The aim is a density of 16.21 g/cm³ (tolerance 0.05 g/cm³) for Ta5NbPtIr (Pmm2), to be reached by adjusting the biaxial strain in the (100) plane. All runs are carried out with SIESTA at the PBE level. Calculations are available only at the settings -1, 0, +1 and +2 %.

A first calculation is made at -1 %, with the result 16.85 g/cm³.

Because stretching a crystal usually lowers its density, a value that is too high indicates on which side the search should continue. Accordingly, 0 % is tried next, and 16.60 g/cm³ is obtained.

From a straight line through the two latest points, the target is expected at about +1.6 %. A run at +2 %, the nearest possible setting, gives 16.13 g/cm³.

The results at 0 % and +2 % bracket the target. The next run, at +1 %, yields 16.36 g/cm³.

No available setting gives a result within the tolerance. The target of 16.21 g/cm³ lies between the results for +1 % and +2 %, which are neighbouring settings, but neither result is close enough. The closest is obtained at +2 %, with 16.13 g/cm³. A straight line between the two results reaches the target at about +1.7 %.